Among 13 crystals of space group P1, one with a band gap of 1.1 eV is sought. The tolerance is 0.2 eV. Candidates are calculated one after another with PBE in VASP. The crystal structures had been relaxed with PBEsol before these calculations.

Each candidate appears below with its known mean atomic mass.

```json
[
  {"candidate": "SnSeS", "mean atomic mass (u)": 76.6},
  {"candidate": "GeSeS", "mean atomic mass (u)": 61.2},
  {"candidate": "GeSnSb2Te5", "mean atomic mass (u)": 119.2},
  {"candidate": "ScInSiGeO7", "mean atomic mass (u)": 33.9},
  {"candidate": "SiSeS", "mean atomic mass (u)": 46.4},
  {"candidate": "Mg4Si2GeSnN8", "mean atomic mass (u)": 28.5},
  {"candidate": "Al3GaIn2N6", "mean atomic mass (u)": 38.7},
  {"candidate": "Al2Ga3InAs4P2", "mean atomic mass (u)": 61.6},
  {"candidate": "ScAl4GaIn2O12", "mean atomic mass (u)": 32.2},
  {"candidate": "AlGaIn4As4P2", "mean atomic mass (u)": 76.5},
  {"candidate": "HfSiCO6", "mean atomic mass (u)": 35.0},
  {"candidate": "LaYSiGeO7", "mean atomic mass (u)": 40.0},
  {"candidate": "In8SbAs4PN2", "mean atomic mass (u)": 87.4}
]
```

Among crystals of space group P1, a higher mean atomic mass mostly goes with a smaller band gap. The search uses this to pick candidates.

The first candidate is HfSiCO6. Its band gap comes out as 4.8 eV. The target is lower than this. A higher mean atomic mass is needed. In8SbAs4PN2, with 87.4 u, yields 0.0 eV. The straight line through the last two results points to a mean atomic mass of about 75.4 u. The next candidate is AlGaIn4As4P2, at 76.5 u. Its value is 0.4 eV. The last two results define a straight line. It reaches the target at a mean atomic mass of about 57.4 u. GeSeS is nearest among those left, at 61.2 u, and it gives 1.8 eV. A linear estimate gives about 68.8 u for the mean atomic mass. Among the remaining crystals, Al2Ga3InAs4P2 at 61.6 u is nearest. It gives 1.1 eV. This is within the tolerance. This crystal is the one sought.